# Search over strain along [001] under uniaxial stress for a set Fermi velocity in TiNbN2 (P4/mmm)

For TiNbN2 (P4/mmm), the strain along [001] under uniaxial stress is varied until the Fermi velocity comes within 0.004 ×10⁵ m/s of 8.421 ×10⁵ m/s. All runs use PBEsol in VASP. The choice of setting is limited to -0.5, 0, +0.5 and +1 %.

The first calculation is done at +0.5 %. It gives 8.372 ×10⁵ m/s.

Too low. A single run cannot show the direction, so −0.5 % is tried next. It gives 8.419 ×10⁵ m/s. This is within the tolerance of the target. The search ends.